The aim is to find, by calculation with HSE06 in the unnamed plane-wave code, the thickness of a film with (11-20) faces for which the ionisation energy of GaCdSbSe (R3m) equals 5.28 eV within 0.01 eV. Calculations are available at 6.5, 10.8, 15.1 and 19.4 Å and at no other settings.

The search opens with a run at 6.5 Å, which gives 5.52 eV.

Too high a value from the first run, made at the end of the available range, leaves only one direction open. The next run therefore uses 15.1 Å and gives 5.34 eV.

Moving the same way as before, but further, the next run at 19.4 Å gives 5.28 eV.

This lies within the tolerance of the target, and the search ends after three runs.